## Picking out a crystal of wanted bulk modulus from crystals that contain oxygen

Among 11 crystals that contain oxygen, we look for a bulk modulus of 121.60 GPa within 5.00 GPa. Candidates are run one after another with MACE-MPA-0 in MACE. Below, each candidate is listed with its formation energy from earlier calculations.

| candidate | formation energy (eV/atom) |
|---|---|
| Li2TaOsO6 (R3) | −2.13 |
| CaTaO3 (cubic perovskite) | −2.92 |
| Au8SO3 (P-42m) | −0.03 |
| Sc4Sb2O (I4/mmm) | −1.46 |
| Si2GeSnO8 (Pm) | −2.20 |
| HfCdSi2O7 (C2) | −2.88 |
| TiZn2SnO6 (C2/m) | −2.08 |
| Cs3CuO (P6_3/mmc) | −0.48 |
| BaSrHfTiO6 (Pmmm) | −3.38 |
| TaSi2SbO8 (I-4m2) | −2.51 |
| Na6BiSbO8 (P2) | −1.65 |

Earlier results for crystals that contain oxygen show that those with a higher formation energy mostly have a lower bulk modulus. This guides the choice of candidates.

1. First up is Si2GeSnO8: 228.23 GPa.
2. Too high. Moving to a higher formation energy, we try Cs3CuO (−0.48 eV/atom) and get 11.48 GPa.
3. A linear estimate based on the last two results gives a formation energy of about −1.35 eV/atom. Of the remaining crystals, Sc4Sb2O is closest at −1.46 eV/atom, and its result is 82.54 GPa.
4. The linear estimate from the last two results is a formation energy of about −2.00 eV/atom. TiZn2SnO6, with −2.08 eV/atom, is nearest among those left and gives 123.44 GPa.

With this result, the crystal that was looked for is found after four runs.